**Matching a target change in volume per atom within lutetium-doped crystals that contain oxygen**

The search covers 13 lutetium-doped crystals that contain oxygen. The goal is a change in volume per atom of 1.356 % within 0.200 %, calculated for each candidate in turn with r2SCAN in VASP. For each candidate we already know the distance to the site's neighbours from previous calculations, as the table shows.

\begin{tabular}{lrrr}
\hline
candidate & crystal structure & defect & mean distance to neighbours (Å) \\
\hline
MgO & rock salt & Lu-doped, cell of 54 atoms & 2.182 \\
SrO & rock salt & Lu-doped, cell of 32 atoms & 2.336 \\
La2YAlO6 & R-3 & Lu-doped, cell of 40 atoms & 2.188 \\
MgO2 & Pa-3 & Lu-doped, cell of 48 atoms & 2.204 \\
Sc2Si2O7 & C2/m & Lu-doped, cell of 33 atoms & 2.238 \\
WO3 & P4/nmm & Lu-doped, cell of 32 atoms & 2.112 \\
NaScO2 & I4\_1/amd & Lu-doped, cell of 32 atoms & 2.243 \\
La2TaNbO8 & P2 & Lu-doped, cell of 24 atoms & 2.398 \\
YBiO4 & I4\_1/amd & Lu-doped, cell of 24 atoms & 2.357 \\
Ba2HfO4 & I4/mmm & Lu-doped, cell of 35 atoms & 2.172 \\
LaCeO2 & R-3m & Lu-doped, cell of 28 atoms & 2.313 \\
Ca2SiCO6 & R32 & Lu-doped, cell of 40 atoms & 2.254 \\
La2O3 & Ia-3 & Lu-doped, cell of 40 atoms & 2.290 \\
\hline
\end{tabular}

Past results for lutetium-doped crystals that contain oxygen guide the search. In these crystals a larger distance to the site's neighbours mostly means a smaller change in volume per atom.

For Lu-doped YBiO4, the first candidate, you obtain −0.919 %. The result lies below the target. You move to a smaller distance to the site's neighbours and pick Lu-doped Ca2SiCO6 (2.254 Å), which yields −0.077 %. That is too low, so the next candidate has a smaller distance to the site's neighbours: Lu-doped La2YAlO6, with 2.188 Å. It gives −0.539 %. Contrary to the rule, Lu-doped La2YAlO6 moves away from the target. So the distance to the site's neighbours is only part of the picture, and the search goes on. Since the value falls short of the target, Lu-doped Ba2HfO4 comes next, with a smaller distance to the site's neighbours of 2.172 Å. It gives 1.357 %. That matches the target of 1.356 %, and the search ends after four runs.